### Matching a target mean nearest-neighbour distance within a set of crystals that contain silicon

Here we search for a mean nearest-neighbour distance of 1.771 Å, within 0.030 Å, among 13 crystals that contain silicon. Candidates are calculated one at a time with AM05 in VASP. The table below lists the mean atomic mass of each candidate, which is already known.

| candidate | structure | mean atomic mass (u) |
|---|---|---|
| ScAuSi | P-6m2 | 90.0 |
| Si2GeSnO8 | Imm2 | 31.3 |
| Mo2Si3Ge | Amm2 | 58.1 |
| SiGeO4 | Pnc2 | 27.5 |
| Pt4Si3Ge | Cmc2_1 | 117.2 |
| ZrCo6Si2Ge4 | P-6m2 | 60.9 |
| ZrNiSi2 | Pmn2_1 | 51.5 |
| Si6GeSnO16 | Fmmm | 25.7 |
| TiVSi4 | F222 | 35.2 |
| SiGe4Sn3 | Fmm2 | 84.3 |
| Si5Pb3 | Amm2 | 95.3 |
| Ti2MoSiC2 | P-6m2 | 40.6 |
| TiNbSi4 | I4/mmm | 42.2 |

Earlier results tell us something useful here: among crystals that contain silicon, the mean nearest-neighbour distance is mostly larger when the mean atomic mass is higher. The choice of candidates follows this trend.

For Si2GeSnO8, our first candidate, the calculation gives 1.806 Å. That is too high, so the next candidate should have a lower mean atomic mass: SiGeO4, with 27.5 u. It gives 1.786 Å. The result is within the tolerance, and this crystal is the one the search was after.